Screening crystals that contain tin by density

Looking for a density of 9.358 g/cm³ within 0.200 g/cm³ among 10 crystals that contain tin, calculating one candidate at a time with PBE+D3(BJ) in CP2K 2026.2. The mean atomic mass of each candidate is already known:

```
candidate          mean atomic mass (u)
SnPbTeO2 (I4mm)                   97.10
Sn7C (P-43m)                     105.37
SnC (P6_3/mmc)                    65.36
CdSnBiP (R3m)                    117.77
CaCuSnO4 (I4mm)                   40.90
RbSnIBr2 (P4/mmm)                 98.18
Si2GeSnO8 (P1)                    31.29
CuAgAu2Sn2 (Immm)                133.80
SnSiO4 (C2)                       35.13
Zn2GeSnN4 (Pc)                    47.27
```

For crystals that contain tin, past results show mean atomic mass and density mostly rising together: a higher mean atomic mass, a higher density. That steers the search. CuAgAu2Sn2 goes first and gives 11.556 g/cm³. Since the value exceeds the target, the next candidate is Sn7C, whose mean atomic mass is lower at 105.37 u. Its result is 5.791 g/cm³. The linear estimate points to a mean atomic mass of about 122.96 u. Closest among the rest is CdSnBiP, with 117.77 u. Result: 6.258 g/cm³. Stopping the search for now, with the target of 9.358 g/cm³ not reached. Based on the rule behind the search and the results in hand, the crystal would need a mean atomic mass in the range 117.77 u to 133.80 u, and none of the remaining candidates is in that range. The closest value came from CuAgAu2Sn2: 11.556 g/cm³.